Tuning the band gap of Si2Ge (P3m1) by biaxial strain in the (11-20) plane

I wanted to find the biaxial strain in the (11-20) plane at which Si2Ge (P3m1) had a band gap of 0.82 eV, to within 0.03 eV, and ran HSE06 calculations in the unnamed plane-wave code to find it. All structures had been relaxed with PBEsol first, and the calculations here were done on those. Runs were possible at -2.4, -1.6, -0.8 and 0 % and at no other settings.

Starting at 0 %, I got 1.11 eV. The result from the first run, made at an end setting, was too high. Because no setting existed past that end, the search could only continue in one direction, and -1.6 % gave 0.83 eV. That was within the tolerance of the target, so the search stopped there.